Selecting among crystals of two elements by volume per atom

This part of the data set looks for a crystal among 13 crystals of two elements whose volume per atom is 21.2 Å³, to within 0.9 Å³. Candidates are calculated one after the other with PBE+SOC in the unnamed plane-wave code. For every candidate, the mean atomic mass is known in advance and is listed in the following table.

| candidate | structure | mean atomic mass (u) |
|---|---|---|
| BaB2 | P6/mmm | 53.0 |
| CuPd | CsCl type | 85.0 |
| TiAu | Pmma | 122.4 |
| GdO | CsCl type | 86.6 |
| AlNi | CsCl type | 42.8 |
| InAs | zinc blende | 94.9 |
| SrCd | CsCl type | 100.0 |
| RuSi | CsCl type | 64.6 |
| GaSb | zinc blende | 95.7 |
| CaSe | rock salt | 59.5 |
| ZrB2 | P6/mmm | 37.6 |
| LaSb | rock salt | 130.3 |
| KI | rock salt | 83.0 |

Among crystals of two elements, earlier results indicate that a higher mean atomic mass mostly goes with a larger volume per atom, so the search was steered by the mean atomic mass of each candidate. The search begins with AlNi, and the calculation gives 12.1 Å³. Being below the target, this calls for a higher mean atomic mass. The next candidate is therefore RuSi, whose mean atomic mass of 64.6 u leads to 12.7 Å³. The result is too low. A crystal with a higher mean atomic mass is chosen next, namely GdO, with 86.6 u, and the calculation gives 13.9 Å³. To bring the value up, the search turns to SrCd, which has a higher mean atomic mass of 100.0 u. Its result is 33.3 Å³. The last two results, joined by a straight line, point to a mean atomic mass of about 91.6 u. Since InAs comes nearest among those left, with 94.9 u, it is calculated next and gives 29.6 Å³. For this search, the expected mean atomic mass lay between 86.6 u and 94.9 u, as indicated by the results so far and by the rule used to choose candidates. Since no untried candidate has a mean atomic mass in that window, the search was ended there. The closest value came from GdO, at 13.9 Å³.